Selecting from crystals of four elements by effective electron mass

Target: an effective electron mass of 0.18 mₑ, tolerance 0.02 mₑ, among 8 crystals of four elements. The calculations use PBE+D3 in VASP 6.6.1 and treat one candidate at a time. The crystal structures come from an earlier relaxation with PBEsol.

Earlier calculations give the minimum direct gap of each candidate:

```
candidate,minimum direct gap (eV)
Zn2CdHgS4 (Cm),0.943
MgZnHgTe3 (P3m1),0.416
ZnIn4CdO8 (F-43m),1.249
AlGaInN3 (P2_1),1.718
Cd5TeSe2S2 (I-4m2),0.530
Li2CdSiO4 (C2/m),2.780
AlIn4As3P2 (I-4m2),0.458
La2AlGaO6 (R-3),4.415
```

The choice follows a trend seen in earlier results for crystals of four elements. Those with a larger minimum direct gap mostly have a larger effective electron mass. We start with Zn2CdHgS4. Its effective electron mass comes out as 0.12 mₑ. The result stays under the target. The next candidate, ZnIn4CdO8, has a larger minimum direct gap (1.249 eV) and gives 0.18 mₑ. The value falls within the tolerance, which makes this the crystal the search looks for.